# Finding the right share of P replaced by As for a chosen lattice parameter b in AlGa2P3 (Cc)

We set out to find which share of P replaced by As gives AlGa2P3 (Cc) a lattice parameter b of 6.6976 Å, within 0.0100 Å, by calculating with PBEsol in VASP 6.6.1. The calculations can only be run at a fixed set of settings, however: 0, 16.7, 50, 83.3 and 100 %.

The first run, at 100 %, gives 6.9218 Å.

The search began at an extreme setting, and the result came out too high. That leaves settings on one side only. Trying 50 % next gives 6.7838 Å.

If the last two results are joined by a straight line, the target lies at about 19 %. The nearest setting available, 16.7 %, gives 6.6965 Å.

The result is within the tolerance, so the search finishes after three runs.

Below, the runs are listed one by one, in the same order as they were performed.

```
share replaced (%),b (Å)
100,6.9218
50,6.7838
16.7,6.6965
```